Problem: at which biaxial strain in the (0001) plane does the band gap of Tl2SnAs2S6 (P-3) reach 0.99 eV, within 0.02 eV? Calculations with r2SCAN in GPAW 26.7.0 answer this. Runs can be done only at -2.4, -1.2, 0, +1.2 and +2.4 %.

Run one is made at 0 % and gives 1.28 eV. Too high so far. A second run at -1.2 %, needed to see the direction, gives 1.39 eV. A straight line through the last two runs reaches the target at about +3.2 %. The nearest available setting is +2.4 %, which gives 0.98 eV. That result is close enough to the target of 0.99 eV, and the search stops after three runs.